The target is a bulk modulus of 184.39 GPa, within 5.00 GPa, among 14 crystals that contain aluminium. The bulk modulus is obtained for one candidate at a time from PET-OMAD-S calculations in UPET 0.3.1. The following table lists the formation energy of the candidates, taken from earlier calculations.

| candidate | structure | formation energy (eV/atom) |
|---|---|---|
| ScAl6GaN8 | Pm | −1.382 |
| Al5Sb4As | R3m | −0.159 |
| YSc2Al2N5 | R3m | −1.633 |
| Al3GaAs3P | R3m | −0.418 |
| TiAl6W | P4/mmm | −0.277 |
| Al2BSb2As | P3m1 | 0.063 |
| ZrHfAl4C5 | R3m | −0.413 |
| Hf3AlN | Cmcm | −1.041 |
| Al3Ga2As2P3 | Cm | −0.450 |
| Al3AsP2 | P3m1 | −0.517 |
| Zr2Al3In3 | P-4m2 | −0.329 |
| Al3Ga2In4Sb3As6 | Cm | −0.189 |
| Sc3Al3Ga2N8 | Cmm2 | −1.300 |
| HfNbAlC | P-3m1 | −0.642 |

Among crystals that contain aluminium, a higher formation energy has mostly gone with a lower bulk modulus in earlier results, and the search makes use of this.

For Al3Ga2In4Sb3As6, the first candidate, the calculated bulk modulus is 53.36 GPa. With the value too low, Sc3Al3Ga2N8 is chosen next for its lower formation energy of −1.300 eV/atom. Its result is 169.25 GPa. A straight line through the last two results puts the target at a formation energy of about −1.445 eV/atom. ScAl6GaN8 comes nearest among those left, at −1.382 eV/atom. It gives 186.68 GPa. This identifies the crystal sought, after three runs.